We search 16 crystals that contain lithium for a Young's modulus of 44 GPa, within 3 GPa, calculating one candidate at a time with PET-OMat-S in UPET. From earlier calculations, each candidate has the following volume per atom:

| candidate | volume per atom (Å³) |
|---|---|
| Li2Cu2SnS4 (I-42m) | 20.0 |
| Li2GaInO4 (C2/m) | 10.3 |
| LiIn2Ir (Heusler) | 17.5 |
| LiTiS2 (R-3m) | 16.1 |
| Li3Fe3PtO8 (R-3m) | 10.3 |
| Li18Ga5Si3 (P3m1) | 15.8 |
| Li2FeO4 (Cmcm) | 10.9 |
| Li2La2Si2Sn (Cmc2_1) | 22.9 |
| LiCl (rock salt) | 17.0 |
| Li2GaPTe (P4/mmm) | 20.3 |
| LiMg2 (P6_3/mmc) | 21.6 |
| SrLiGaP2 (I-4m2) | 20.0 |
| Li4ZnIn2Co (R3m) | 16.0 |
| NaLi2HfCuSe4 (P-42m) | 26.5 |
| Li2AlGaTe4 (Pc) | 30.7 |
| LiSnTeSe (R3m) | 25.4 |

The choice follows a trend seen in earlier results for crystals that contain lithium. Those with a larger volume per atom mostly have a lower Young's modulus. We begin the search with NaLi2HfCuSe4 and obtain 20 GPa. Since the value lies below the target, we move to a smaller volume per atom and take LiMg2, at 21.6 Å³. It yields 43 GPa. This crystal meets the requirement, and we end the search.